Calculations with r2SCAN+D3(BJ) in VASP 6.6.1 were used to find at which biaxial strain in the (0001) plane the phonon-limited electron mobility at 300 K of ZrSeS (P3m1) came to 31 cm²/(V s), within 1 cm²/(V s). The mobility also draws on other calculations: HSE06 bands from VASP, and GGA electron–phonon couplings from Quantum ESPRESSO. No runs were possible at settings other than 0, +1, +2 and +3 %.

The search began at +2 %, which gave 20 cm²/(V s). Since the result was too low and a single run did not show the direction, +3 % was tried next. The value there was 14 cm²/(V s). The straight line through the two latest points met the target at about +0.2 %. At 0 %, the nearest available setting, the result was 31 cm²/(V s). The result matched the target of 31 cm²/(V s) within the tolerance, and no further runs were made.